## Adjusting the change in volume per atom of CaTe (rock salt) by varying the pressure

A search was made for the pressure at which the change in volume per atom of CaTe (rock salt) equals −10.6 % to within 0.4 %, using PBEsol+D3(BJ)+SOC as implemented in VASP. Calculations are available only at 2, 4, 6 and 8 GPa, so the search is confined to these settings.

At 2 GPa, the initial run yields −4.0 %. With the first run placed at one end of the range of settings and its result too high, the remaining candidates all lay on one side, and the following run, at 6 GPa, gave −10.3 %. That result falls within the tolerance, which brought the search to an end.